### Finding the share of Ag replaced by Ni that gives Al3Ag2 (P-3m1) a wanted density

The task: find the share of Ag replaced by Ni at which Al3Ag2 (P-3m1) has a density of 5.603 g/cm³, to within 0.040 g/cm³. Each run is an r2SCAN calculation in the unnamed plane-wave code. Keep in mind that runs can be done at 0, 25, 50, 75 and 100 % and nowhere in between.

A first run at 50 % gives 5.336 g/cm³. That is too low, and one run does not show which way to go, so we try 25 %. It gives 5.464 g/cm³. The step helped but was too short. Continuing to 0 % gives 5.581 g/cm³. That is close enough to the target of 5.603 g/cm³, and we are done after three runs.